# Finding the thickness of a film with (100) faces at which GaInP2 (Pmn2_1) reaches a target mean nearest-neighbour distance

The task is to tune the thickness of a film with (100) faces for GaInP2 (Pmn2_1) until its mean nearest-neighbour distance is 2.3953 Å, give or take 0.0020 Å. Each run is a MACE-MPA-0 calculation in MACE. Runs are possible only at 4, 6, 8 and 10 Å.

The first run is at 10 Å. It gives 2.4079 Å. The first run used the setting at one end of the range, and its value came out too high. Only settings on one side remain, so 8 Å is next. It gives 2.4028 Å.

That moved toward the target but did not reach it. We continue to 6 Å, which gives 2.3956 Å. Close enough. The search stops after three runs.